### A search among films that contain indium for a chosen surface energy

Among 14 films that contain indium, I looked for one with a surface energy of 2.328 J/m², within 0.070 J/m², calculating the surface energy with PET-OMAD-S+D3(BJ) in UPET 0.3.1 for one candidate at a time. The following table gives the mean nearest-neighbour distance of the candidates, taken from earlier calculations.

\begin{tabular}{lrrr}
\hline
candidate & crystal structure & film & mean nearest-neighbour distance (Å) \\
\hline
Al3In2As5(100) & Imm2 & 6.2 Å & 2.48 \\
GaInSbAs(11-20) & P3m1 & 6.4 Å & 2.52 \\
InCuO2(10-10) & R-3m & 5.7 Å & 1.86 \\
In2S3(11-20) & R-3 & 6.5 Å & 2.45 \\
In5SbP4(11-20) & R3m & 6.4 Å & 2.55 \\
Al3In2As4P(010) & Imm2 & 4.1 Å & 2.42 \\
Ga2InN3(100) & Cmc2\_1 & 9.9 Å & 1.93 \\
Ga2In3AsP4(010) & Imm2 & 8.1 Å & 2.43 \\
Sc3InN4(010) & C2/m & 4.8 Å & 2.15 \\
InAs(110) & zinc blende & 12.9 Å & 2.60 \\
SrIn2P2(11-20) & P6\_3/mmc & 4.1 Å & 2.58 \\
AlGaInN3(001) & P2\_1 & 9.8 Å & 1.90 \\
Al5InP6(010) & Cm & 11.7 Å & 2.35 \\
Al2GaInN4(010) & Cm & 4.8 Å & 1.87 \\
\hline
\end{tabular}

Among films that contain indium, a larger mean nearest-neighbour distance has mostly gone together with a lower surface energy in earlier results, and this guided the search.

Starting with Ga2InN3(100), I obtained a surface energy of 2.139 J/m².

Since this falls short of the target, I turned to a crystal with a smaller mean nearest-neighbour distance, namely Al2GaInN4(010) (1.87 Å), and obtained 2.291 J/m².

This crystal is therefore the one sought, found after two runs.